Which strain along [110] under uniaxial stress gives GePbC2 (P-4m2) a uniaxial stress of 3.696 GPa? We accept results within 0.300 GPa. The calculations use CP2K with PBE+D3. Only a fixed set of settings can be used. These are -2, -1, +1 and +2 %.

Our first calculation is at -2 %. It yields -3.372 GPa. The last run gives a value that is too low. The next setting follows from the fact that more stretching needs more tensile stress. It is -1 %, and it gives -1.709 GPa. By a straight line through the last two runs, the target lies near +2.3 %. The nearest setting is +2 %. It yields 3.531 GPa. The result lies within the tolerance of the target value. We stop.